Tuning the volume per atom of NiPtSiGe (Pm) by pressure

The question is which pressure brings the volume per atom of NiPtSiGe (Pm) to 13.5 Å³, within 0.1 Å³. It is answered with PET-OMat-S in UPET. Values are available at 0, 5, 10 and 15 GPa. Other settings have no entries.

We start at 0 GPa. This gives 14.5 Å³. The current value is too high. The next setting is 10 GPa, because pressure lowers the volume per atom. The result is 13.7 Å³. Moving further in the same direction, we run at 15 GPa. This gives 13.4 Å³. This is within the tolerance. The search ends here.